### How pressure controls the change in volume per atom of TaNbO5 (I4mm)

Calculations in Quantum ESPRESSO with PBEsol are used here. They should find the pressure at which TaNbO5 (I4mm) reaches a change in volume per atom of -1.2 %, within 0.2 %. The choice of settings is fixed. Calculations can be done at 2, 4, 6 and 8 GPa, and at no other values.

At 8 GPa, the first run gives -5.1 %.

At the end of the range, the first run gave a value that is too low. That leaves settings on one side only. Next is 4 GPa, which gives -2.6 %.

Next comes a linear estimate. The last two runs point to about 1.8 GPa. At 2 GPa, the closest setting, the result is -1.3 %.

The result matches -1.2 % within the tolerance. We stop here.

The table below lists every run described above, in the order in which it was made.

| pressure (GPa) | change in volume (%) |
|---|---|
| 8 | -5.1 |
| 4 | -2.6 |
| 2 | -1.3 |